**Screening crystals of space group Imm2 for a prescribed transverse speed of sound**

A crystal with a transverse speed of sound of 2.0 km/s, within 0.1 km/s, is sought among 12 crystals of space group Imm2. One candidate at a time is calculated with PBE in CP2K.

We list the mean nearest-neighbour distance of the candidates in the table below. The values are taken from earlier calculations.

| candidate | mean nearest-neighbour distance (Å) |
|---|---|
| Al3Sb2As | 2.56 |
| AlGaInN3 | 1.99 |
| GaIn2AsN2 | 2.14 |
| Si3GeSn2 | 2.53 |
| Si2Ge3Sn | 2.46 |
| GaIn2AsP2 | 2.52 |
| Si2N2O | 1.68 |
| Al3SbAs2 | 2.52 |
| TiMoN2 | 2.16 |
| GaIn2Sb2As | 2.67 |
| Al2GaAsP2 | 2.40 |
| Al3AsP2 | 2.40 |

Among crystals of space group Imm2, a larger mean nearest-neighbour distance mostly goes with a lower transverse speed of sound. This is known from earlier results. We use it to choose the next candidate.

The first calculation, for GaIn2AsP2, gives 2.7 km/s. This result is too high, so the next candidate should have a larger mean nearest-neighbour distance. It is GaIn2Sb2As, with a mean nearest-neighbour distance of 2.67 Å, and gives 2.1 km/s. This crystal is the one that was sought. Its value matches the target of 2.0 km/s within the tolerance.